Problem: for MgH2 (rutile), which pressure brings the lattice parameter c to 2.954 Å within 0.003 Å? Each trial is a MACE-MPA-0+D3(BJ) calculation in MACE. The available settings are limited to 0, 2.5, 5 and 7.5 GPa.

Start at 0 GPa: the result is 3.004 Å.

Because pressure usually shortens the lattice parameters, a result that is too high calls for 5 GPa next. It gives 2.954 Å.

This lies within the tolerance, so the search ends after two runs.